Here the search runs over 10 crystals of space group I-4m2 that contain tellurium, seeking a band gap of 0.888 eV within 0.050 eV. We compute one candidate at a time, with HSE06@PBE in GPAW 26.7.0. The crystal structures had been relaxed beforehand with a different method, PBEsol. The candidates and their known mean atomic masses are as follows.

| candidate | mean atomic mass (u) |
|---|---|
| MgHg2Te3 | 134.71 |
| MgCd2Te2S | 89.40 |
| MgZn2Te3 | 89.64 |
| Cd3Te2S | 104.08 |
| Mg3ZnCd4Te8 | 100.55 |
| MgZn2Te2Se | 81.54 |
| Zn3TeSe2 | 80.28 |
| Zn3Te2S | 80.57 |
| Zn2HgTe2Se | 110.92 |
| MgCd2Te3 | 105.32 |

In earlier results for crystals of space group I-4m2 that contain tellurium, candidates with a higher mean atomic mass have mostly had a smaller band gap, which points the search in a useful direction.

1. We start with MgCd2Te2S, whose band gap comes out as 1.923 eV.
2. Too high. The next candidate, MgHg2Te3, has a higher mean atomic mass (134.71 u) and gives 0.911 eV.

The search is therefore over: this crystal meets the requirement.